# Selection from crystals of space group Amm2 by volume per atom

Sought is the crystal among 12 crystals of space group Amm2 with a volume per atom of 26.08 Å³, within 0.70 Å³. The volume per atom is calculated one candidate at a time with PET-MAD-S 1.6 in UPET. Known values of the mean atomic mass for all candidates are as follows.

```
candidate	mean atomic mass (u)
GaIn3As3P	83.74
Mg3Cu5	48.83
Ga2In4Sb3As3	99.06
Y4Mg2GeSb3	84.21
HfTiGe2	92.90
Zn4AlGaAg2Se8	75.36
Mg4H7F	10.27
AlGa3Sb4	90.40
GaIn3Sb3As	106.80
GaIn3Sb3P	101.30
GaIn3Sb3N	99.18
ZnHg3Se4	122.88
```

In choosing among the candidates, use is made of the observation that, for crystals of space group Amm2, a higher mean atomic mass mostly goes with a larger volume per atom.

1. The search starts with AlGa3Sb4, for which 29.08 Å³ is obtained.
2. Too high. A lower mean atomic mass is chosen next, that of Zn4AlGaAg2Se8 (75.36 u), which yields 23.70 Å³.
3. From a straight line through the two latest results, a mean atomic mass of about 82.01 u is expected. Of the remaining crystals, GaIn3As3P (83.74 u) is nearest, giving 26.33 Å³.

This crystal is therefore the one that was sought, and the search ends.